The maximum zone-centre phonon frequency without LO shift of crystals that contain aluminium and the choice of a suitable crystal

Using SevenNet-0 in SevenNet 0.13.0, the maximum zone-centre phonon frequency without LO shift is calculated for one candidate after another, in order to find which of 14 crystals that contain aluminium reaches 319.4 cm⁻¹ within 20.0 cm⁻¹.

The following table gives the mean atomic mass of all candidates, as known beforehand.

| candidate | structure | mean atomic mass (u) |
|---|---|---|
| Al3BAs2P2 | Pm | 37.9 |
| Zr3HfAlInN2 | P3m1 | 77.7 |
| BaAl2SnO6 | Imm2 | 40.6 |
| Al3As2P | I-4m2 | 43.6 |
| AlGaAu | half-Heusler | 97.9 |
| TaMnZnAl9 | P-6m2 | 45.3 |
| ScAlSi2O7 | C2 | 21.8 |
| TaAl | P4/mmm | 104.0 |
| Al2NiPt | I4/mmm | 76.9 |
| Al2Mo | I4/mmm | 50.0 |
| AlIn2Bi3 | P3m1 | 147.3 |
| Al2In3BP6 | Cm | 49.6 |
| Hf4AlGaC2 | P-6m2 | 104.3 |
| AlBi3O6 | R3 | 75.0 |

The choice is guided by earlier results for crystals that contain aluminium: where the mean atomic mass is higher, the maximum zone-centre phonon frequency without LO shift mostly takes a smaller value. Starting with AlBi3O6, the calculated maximum zone-centre phonon frequency without LO shift is 595.1 cm⁻¹. To lower the result, the search moves to a higher mean atomic mass: TaAl, with 104.0 u, gives 331.3 cm⁻¹. As this agrees with the target value of 319.4 cm⁻¹ within the tolerance, this crystal is the one sought.